Which pressure brings the lattice parameter c of InBSbP (R3m) to 19.484 Å, within 0.020 Å? Calculations with PBE+D3(BJ) in CP2K can answer this. It should be said that the calculations are restricted to 0, 1.5, 3 and 6 GPa.

At 0 GPa, the calculation gives 19.671 Å.

Because pressure usually shortens the lattice parameters, and the current value is too high, the appropriate next step is 1.5 GPa. The run there gives 19.573 Å.

Drawing a straight line through the two most recent points puts the target near 2.9 GPa, so the next run is at 3 GPa, the closest setting available, and it yields 19.483 Å.

This meets the target within the tolerance. The search is complete after three runs.

Below is a summary of every run mentioned above, listed in the order in which it was made.

```
pressure (GPa)   c (Å)
0               19.671
1.5             19.573
3               19.483
```